Among 9 point defects in crystals that contain vanadium, one with a change in volume per atom of 0.42 %, within 0.10 %, is sought. Each candidate gets its own HISS calculation in the unnamed code. From earlier calculations, distance to the site's neighbours for each candidate is as follows.

| candidate | crystal structure | defect | mean distance to neighbours (Å) |
|---|---|---|---|
| Ta2VO6 | P4_2/mnm | S-doped, cell of 36 atoms | 2.3127 |
| VRh | P4/mmm | Mn-doped, cell of 32 atoms | 2.5674 |
| V5S4 | I4/m | I-doped, cell of 27 atoms | 2.6364 |
| VPt3 | I4/mmm | 6.67% Au | 2.7957 |
| V3Ni | Pm-3n | Mo-doped, cell of 32 atoms | 2.6975 |
| YVO4 | I4_1/a | Hf-doped, cell of 24 atoms | 1.9624 |
| CaVO2 | C2/m | Ti-doped, cell of 32 atoms | 2.2233 |
| V3Sn | Pm-3n | 4.17% Mo | 2.8542 |
| Sr3V2O8 | R-3m | S-doped, cell of 52 atoms | 2.1356 |

Among point defects in crystals that contain vanadium, a larger distance to the site's neighbours has mostly gone with a smaller change in volume per atom in earlier results, so that guides which candidate to try. A first calculation for Mo-doped V3Ni gives 0.82 %. That is too high, so the next candidate should have a larger distance to the site's neighbours: VPt3 with 6.67% Au, with 2.7957 Å, which gives 0.88 %. VPt3 with 6.67% Au breaks the rule of thumb: its result lies further from the target. The distance to the site's neighbours does not settle everything, and the search continues. Since the value is too high, V3Sn with 4.17% Mo is tried next for its larger distance to the site's neighbours of 2.8542 Å. It gives 0.39 %. Close enough to 0.42 %, so this crystal is the one looked for.